The question for this part of the work was at what share of Ge replaced by Hf the lattice parameter b of Si3Ge3N8 (Imm2) comes to 5.64 Å, within 0.03 Å. We answered it with PBEsol calculations in Quantum ESPRESSO 7.5. Only the settings 0, 33.3, 66.7 and 100 % were available for runs, and no values between them have been computed.

The search opened with a run at 33.3 %, which gave 5.79 Å. That was higher than wanted, but one run could not show which way to go, so we probed at 100 % as well and found 6.18 Å. The last two runs, joined by a straight line, point to about 8 %. At 0 %, the nearest setting we could use, the calculation gave 5.66 Å. This lies within the tolerance, so the search ended here after three runs.